Choice of biaxial strain in the (001) plane for a set strain normal to the plane of ScNi2 (cubic Laves)

Which biaxial strain in the (001) plane gives ScNi2 (cubic Laves) a strain normal to the plane of 0.5 %? The tolerance is 0.1 %. Runs with PBEsol in the unnamed plane-wave code settle this. Runs are available only at the following settings: -1, -0.5, +0.5 and +1 %.

The search starts at −1 %. The value there is 1.1 %.

The value so far is too high. It is known that a crystal that is stretched in a plane usually gets thinner across it. The next setting is chosen on the side this points to. That setting is −0.5 %. It gives 0.5 %. The result matches the target of 0.5 % within the tolerance. The search stops after two runs.